The question addressed was which of 10 sheets that contain tin attains an electron affinity of 6.27 eV, within 0.10 eV. The electron affinity was calculated successively for single candidates, using PBEsol with Quantum ESPRESSO 7.5. The geometries used were obtained from a preceding relaxation with PBE. For each candidate, the band gap was determined in earlier calculations. These values are listed in the following table.

```
candidate	band gap (eV)
SnPbCl4	2.40
SnPbBr4	2.15
GeSn2S6	1.20
GeSnO2	2.89
HfSnS4	0.28
PtSnS4	1.19
SnPbI4	2.04
CdSnCl4	2.96
ZrSnS4	0.23
HgSnCl4	1.80
```

Among sheets that contain tin, a larger band gap has mostly been found together with a smaller electron affinity in earlier results. The choice of the next candidate is guided by this. A first calculation for GeSn2S6 gave 5.49 eV. A result below the target was obtained, so HfSnS4 was selected, having a smaller band gap of 0.28 eV. The calculation gave 6.33 eV. The target of 6.27 eV is thus met within the tolerance, and the search is concluded after two runs.